### Dependence of the transverse speed of sound of LuNiSb (half-Heusler) on pressure

The search described here concerns the pressure at which the transverse speed of sound of LuNiSb (half-Heusler) attains 2.64 km/s, allowing a deviation of 0.01 km/s. It relies on calculations with PBEsol, run in VASP. The set of permitted settings comprises 0, 2, 4 and 8 GPa and nothing beyond these.

The first run, at 0 GPa, gives 2.60 km/s.

The search began at the edge of the range of settings, where the computed value proved too low. All remaining candidates lie on a single side, and among them 4 GPa is examined next, with a result of 2.68 km/s.

The last two runs, joined by a straight line, indicate the target at roughly 2.0 GPa. The closest setting that can be used is 2 GPa, where the result is 2.64 km/s.

With this result the target of 2.64 km/s is met within the tolerance, and the search is complete.